# A search of crystals that contain aluminium for a given effective hole mass

We seek, among 16 crystals that contain aluminium, a crystal whose effective hole mass is 2.44 mₑ to within 0.08 mₑ. Each candidate is calculated in turn using PBE in the unnamed plane-wave code. The band gap of each candidate is known from earlier calculations and is listed below.

```
candidate    structure  band gap (eV)
ScAl3Ga2N6        P3m1            2.8
MgAlInS4          Imma            1.7
Al2GaAs3        Cmc2_1            1.3
Y2AlGa2InN6         P1            2.1
Mg6Al3GaO12         Cm            3.3
Al2Ga2SbAs3       Fmm2            0.6
ScAlGaN3          C2/c            2.0
TaNbAl2N4O2         P1            2.9
Al2GaInP4        P-4m2            1.6
Al4SbAs2P         Pmm2            0.8
Al2InSbP2         P3m1            0.4
AlGa2B3P6           Cm            0.5
La2ScAl3O9       P-3m1            2.1
Al2GaIn2P5          Pm            1.2
Al3InN4           P3m1            1.3
AlGa4In3N8          Pm            0.6
```

Among crystals that contain aluminium, a larger band gap mostly goes with a larger effective hole mass, according to earlier results. The search uses this rule.

We begin with Al2GaAs3 and obtain 0.21 mₑ.

This is too low, so a crystal with a larger band gap is tried next: Mg6Al3GaO12, whose band gap is 3.3 eV. It gives 2.39 mₑ.

Since this agrees with the target 2.44 mₑ, the crystal sought has been found.